Among 13 crystals of the CdI2 type, we looked for one with a minimum optical phonon frequency of 132.4 cm⁻¹, within 10.0 cm⁻¹. The minimum optical phonon frequency was calculated with PBE+D3(BJ) in Quantum ESPRESSO, candidate by candidate.

Each candidate came with a known mean atomic mass, shown below.

```json
[
  {"candidate": "SnS2", "mean atomic mass (u)": 60.94},
  {"candidate": "BeCl2", "mean atomic mass (u)": 26.64},
  {"candidate": "CdCl2", "mean atomic mass (u)": 61.10},
  {"candidate": "MgCl2", "mean atomic mass (u)": 31.74},
  {"candidate": "MgBr2", "mean atomic mass (u)": 61.37},
  {"candidate": "PbI2", "mean atomic mass (u)": 153.67},
  {"candidate": "MgF2", "mean atomic mass (u)": 20.77},
  {"candidate": "MgI2", "mean atomic mass (u)": 92.70},
  {"candidate": "BaI2", "mean atomic mass (u)": 130.38},
  {"candidate": "SnO2", "mean atomic mass (u)": 50.24},
  {"candidate": "BaCl2", "mean atomic mass (u)": 69.41},
  {"candidate": "SiS2", "mean atomic mass (u)": 30.74},
  {"candidate": "CaBr2", "mean atomic mass (u)": 66.63}
]
```

For crystals of the CdI2 type, earlier data linked mean atomic mass and minimum optical phonon frequency. A higher mean atomic mass mostly came with a lower minimum optical phonon frequency. That guided which candidate we tried. First came SnO2. Its minimum optical phonon frequency was 390.0 cm⁻¹. This was too high. We picked BaI2, with a higher mean atomic mass of 130.38 u. The result was 69.2 cm⁻¹. The value fell short, so we moved to a lower mean atomic mass. BaCl2, at 69.41 u, gave 118.8 cm⁻¹. Fitting a straight line to the last two results gave a mean atomic mass of about 52.69 u. The next run was on SnS2, with 60.94 u. The value was 200.6 cm⁻¹. A straight line through the last two results put the target at a mean atomic mass of about 68.00 u. Of the crystals left, CaBr2 came nearest, with 66.63 u. It gave 98.1 cm⁻¹. Below the target. A crystal with a lower mean atomic mass was needed. We took CdCl2 (61.10 u), which gave 129.4 cm⁻¹. This was the one. It met the target of 132.4 cm⁻¹, and the search ended after six runs.